Search for a target Young's modulus among crystals that contain indium

This section identifies which of 15 crystals that contain indium has a Young's modulus of 71 GPa, within 6 GPa. The Young's modulus is calculated for one candidate at a time with SevenNet-0 in SevenNet 0.13.0.

From earlier calculations, the candidates have the following values of formation energy.

| candidate | structure | formation energy (eV/atom) |
|---|---|---|
| In3Ag5O4 | C2/m | -0.3890 |
| KInRh | half-Heusler | 0.2539 |
| AlIn4BiP4 | Cm | -0.1876 |
| AlInAsP | P3m1 | -0.3703 |
| In3AsO6 | R3 | -1.3758 |
| ScInN2 | Pmmn | -0.8357 |
| Lu3InO6 | Pm | -3.1049 |
| Al2In3BAs6 | Cm | -0.1500 |
| Sc2GaInO6 | R32 | -2.5969 |
| InNi2Sb | Pmn2_1 | -0.1782 |
| In4Pt | Im-3m | -0.2178 |
| Y3InP3N | P4/mmm | -1.0356 |
| Lu3InS4 | Pm-3m | -1.4633 |
| AlGa2InSb4 | R3m | -0.1373 |
| YSc2InO6 | Cm | -3.0049 |

The choice of candidates rests on a trend seen in earlier results for crystals that contain indium, where a higher formation energy mostly comes with a lower Young's modulus.

For the first candidate, Al2In3BAs6, the calculation gives 60 GPa. As the result falls short of the target, the next candidate has a lower formation energy. This is In3Ag5O4, at -0.3890 eV/atom, which gives 24 GPa. Contrary to the guide, the result for In3Ag5O4 lies further from the target. The formation energy alone does not decide the outcome, so the search proceeds. A result below the target calls for a crystal with a lower formation energy. The next candidate, In3AsO6 (-1.3758 eV/atom), gives 67 GPa. The result matches the target of 71 GPa within the tolerance, so this is the crystal that was looked for.